## Matching a prescribed effective electron mass within a set of crystals of four elements

Which of 11 crystals of four elements has an effective electron mass of 0.13 mₑ, within 0.02 mₑ? I calculate the effective electron mass candidate by candidate with mBJ in VASP. All structures used here had first been relaxed with PBEsol. Before starting, I collect the known band gap of each candidate from earlier calculations in a table.

| candidate | band gap (eV) |
|---|---|
| Zn2GePbO6 (R3) | 1.4 |
| Li2TaNbO6 (R-3) | 3.8 |
| Na2NbBiO6 (R-3) | 1.8 |
| Al2Ga2InN5 (R3m) | 1.9 |
| ZrSi2SnO8 (I-4m2) | 4.5 |
| Zn2HgTeSe2 (P3m1) | 1.1 |
| MgZn4Cd3O8 (R-3m) | 2.1 |
| Al5GaSb3As3 (Pm) | 1.3 |
| Si2Ge3PbN8 (C2) | 2.3 |
| Y2AlGaO6 (P-6m2) | 5.0 |
| Zn2CdSe2S (I-4m2) | 2.6 |

Guide for the search: among crystals of four elements, earlier results show that a larger band gap mostly comes with a larger effective electron mass.

I begin with Zn2CdSe2S and obtain an effective electron mass of 0.21 mₑ. Since the result exceeds the target, I choose MgZn4Cd3O8, with a smaller band gap of 2.1 eV. It yields 0.29 mₑ. The result for MgZn4Cd3O8 went against the expected direction, so the band gap is not all that matters. I carry on with the search. Since the result exceeds the target, I choose Zn2HgTeSe2, with a smaller band gap of 1.1 eV. It yields 0.13 mₑ. This is the crystal sought. The search is complete.